At which pressure does the lattice parameter a of CsGeI2Br (Pmmm) reach 4.47 Å, within 0.01 Å? We answer this with PW91 calculations in VASP. The available settings are 0, 0.5, 1 and 2 GPa. No other settings can be run.

The first run, at 1 GPa, gives 4.37 Å.

So far the result is too low. We know that pressure usually shortens the lattice parameters. This points to 0 GPa, which gives 4.47 Å.

That matches 4.47 Å within the tolerance, and the search is done.